I want the in-plane stress of InAg (Pm) to come to -1.69 GPa, within 0.10 GPa, and I search for the biaxial strain in the (001) plane that achieves this with r2SCAN calculations in VASP. Runs are available at -1.6, -0.8, +0.8 and +1.6 % and at no other setting.

I start at -0.8 % and get -0.75 GPa.

The current result is too high. I use the fact that more stretching needs more tensile stress to choose the side, and run -1.6 %. The result is -1.68 GPa. The result lies within the tolerance, so I am done after two runs.